To find where the volume per atom of ScN (rock salt) equals 10.044 Å³ within 0.100 Å³, we vary the share of Sc replaced by Ti and calculate each setting with PBE in VASP. We compute this quantity only at 0, 25, 50, 75 and 100 %.

A first calculation at 50 % gives 10.472 Å³. The value exceeds the target. Since one run does not reveal the direction, we calculate a second point at 100 % and obtain 9.593 Å³. Drawing a straight line through the two latest results places the target at about 74 %. At the nearest setting, 75 %, we find 10.014 Å³. This result lies within the tolerance, and the search ends.